At which biaxial strain in the (010) plane does the mean nearest-neighbour distance of Si3Ge3SnC (Cm) reach 2.231 Å, within 0.001 Å? GFN1-xTB calculations in tblite answer this. The answer is limited to the computed settings, which are -1.5, -0.75, 0, +0.75 and +1.5 %.

First run: 0 %, giving 2.237 Å. So far the value is too high. It is known that stretching a crystal usually moves its atoms apart. Accordingly -1.5 % is tried next and yields 2.226 Å. The last two results, joined by a straight line, point to about -0.82 %. At -0.75 %, the nearest setting, the result is 2.232 Å. This satisfies the tolerance. No more settings are tried.